Runs in VASP 6.6.1 with PBEsol are used to find the strain along [001] under uniaxial stress at which the effective hole mass of In2Ge2O7 (C2/m) comes to 1.28 mₑ, to within 0.01 mₑ. Runs are possible only at -2.4, -1.2, 0, +1.2 and +2.4 %.

At 0 %, the first calculation gives 1.21 mₑ. This falls short, but a single run gives no direction. A second run, at −2.4 %, gives 1.14 mₑ. A straight line through the last two runs reaches the target at about +2.4 %. The nearest available setting, +2.4 %, gives 1.32 mₑ. A straight line through the two latest points meets the target at roughly +1.3 %. Next is +1.2 %, the nearest available, giving 1.28 mₑ. The result is within the tolerance. The search is complete after four runs.